To find which of 14 crystals of space group Pmm2 reaches a density of 15.7 g/cm³ within 0.2 g/cm³, the candidates are calculated one after another with SevenNet 0.13.0 at the SevenNet-0 level. Listed below is the known mean atomic mass of each candidate crystal.

\begin{tabular}{lr}
\hline
candidate & mean atomic mass (u) \\
\hline
ZrTi2SnO8 & 36.1 \\
CsTiSeO & 68.9 \\
TiRuPb2O6 & 65.9 \\
MgZn3S4 & 43.6 \\
TaW3N4 & 98.6 \\
CoNiSiGe & 54.6 \\
Ni3Ag3Sn2 & 92.1 \\
SrTiSeO2 & 49.3 \\
NiPdSiGe & 66.5 \\
Al5InAs6 & 58.3 \\
BaSrTi2O6 & 41.7 \\
Zn4TeSe2S & 72.4 \\
KHf2BiO6 & 70.1 \\
SrCaHf2O6 & 58.1 \\
\hline
\end{tabular}

Since earlier results for crystals of space group Pmm2 show that those with a higher mean atomic mass mostly have a higher density, the mean atomic mass of each candidate offered a guide to where its density would lie.

Calculated first, BaSrTi2O6 has a density of 5.3 g/cm³. As the result falls short of the target, the search turns to a crystal with a higher mean atomic mass, namely TaW3N4 (98.6 u), and obtains 15.6 g/cm³. This crystal is therefore the one that was sought, and the search ended there.